Which of 14 films that contain carbon has a work function of 3.617 eV, within 0.060 eV? The work function is calculated with PBE in Quantum ESPRESSO, one candidate at a time. Earlier calculations give the mean nearest-neighbour distance of each candidate:

| candidate | crystal structure | film | mean nearest-neighbour distance (Å) |
|---|---|---|---|
| TaSiC2(10-10) | P6_3mc | 8.3 Å | 1.92 |
| TaNbCN(11-20) | R3m | 9.5 Å | 2.11 |
| MoC(11-20) | WC type | 8.8 Å | 2.13 |
| ZrC(110) | rock salt | 10.0 Å | 2.24 |
| Hf3Ti2C5(001) | – | 12 Å, Ti at the surface | 2.20 |
| ZrHf2C3(10-10) | P-3m1 | 5.7 Å | 2.14 |
| Hf2CO(10-10) | R-3m | 5.6 Å | 2.12 |
| TaNbC(11-20) | P3m1 | 4.7 Å | 2.11 |
| TaNbC2(11-20) | P-6m2 | 7.8 Å | 2.15 |
| ZrHf2CN2(001) | I4/mmm | 20.8 Å | 2.26 |
| Zr2CN(110) | P4/mmm | 11.6 Å | 2.24 |
| TaC(001) | rock salt | 11.2 Å | 2.19 |
| Nb3CN2(010) | Immm | 4.4 Å | 2.15 |
| Zr2BC(10-10) | R-3m | 4.8 Å | 2.16 |

For films that contain carbon, earlier results link a larger mean nearest-neighbour distance to lower values of work function in most cases, which guides the choice of candidate. The first result, for TaSiC2(10-10), is 4.030 eV. The value is too high, so TaNbCN(11-20) is tried next for its larger mean nearest-neighbour distance of 2.11 Å. It gives 3.851 eV. This is more than the target, which points toward a larger mean nearest-neighbour distance. ZrHf2C3(10-10), with 2.14 Å, gives 4.019 eV. Moving to ZrHf2C3(10-10) took the result away from the target, so the mean nearest-neighbour distance is only a rough guide. The search goes on. To bring the value down we choose a larger mean nearest-neighbour distance: TaC(001) has 2.19 Å and gives 3.597 eV. The search therefore ends here with the crystal sought.